The task: find the biaxial strain in the (100) plane at which the in-plane stress of ZrHf3O8 (Pmm2) comes to −4.9 GPa, within 0.7 GPa. The runs use MACE-MPA-0 in MACE 0.3.16. Only a limited set of settings is available. It consists of -2.4, -1.2, +1.2 and +2.4 %.

First try: +1.2 %. This gives 2.6 GPa. We know that more stretching needs more tensile stress. The current value is too high. This points to −2.4 % as the next setting. The result is −6.5 GPa. The target lies between the results at −2.4 % and +1.2 %. So −1.2 %, between the two, comes next. It gives −3.0 GPa. At this point the search stops. Neither −2.4 % nor −1.2 % is within the tolerance, although −4.9 GPa lies between their results. The two are neighbours. Closest is −2.4 %, with −6.5 GPa. Interpolating linearly gives about −1.9 % for the target.